### Dependence of the density of W3MoO12 (I4mm) on pressure

The pressure required for W3MoO12 (I4mm) to have a density of 6.287 g/cm³, within a tolerance of 0.010 g/cm³, is found through a series of r2SCAN calculations in VASP. Runs can be carried out at 0, 2, 4 and 6 GPa, and at no other setting.

At 0 GPa, the initial run gives 6.206 g/cm³.

Physical reasoning fixes the next step. The present value is too low, and pressure raises the density, so the search continues with 2 GPa, giving 6.288 g/cm³.

This is within the tolerance, and the search ends after two runs.